Sc2GeO5 (C2/c): setting the density by varying the share of Sc replaced by Ga

The question is at which share of Sc replaced by Ga the density of Sc2GeO5 (C2/c) reaches 3.932 g/cm³, within 0.080 g/cm³. This is answered by calculations with r2SCAN in the unnamed plane-wave code. It should be kept in mind that calculations are possible at 0, 33.3, 41.7, 91.7 and 100 % and at no other settings.

Starting at 91.7 %, the result is 5.359 g/cm³. Too high a value is obtained. To find the direction, a further run was made at 33.3 %, with a result of 4.432 g/cm³. The linear estimate based on the last two points is about 1.8 %. Since 0 % is the nearest setting that can be used, it was run next and yields 3.967 g/cm³. The result is close enough to the target of 3.932 g/cm³, and three runs were needed in total.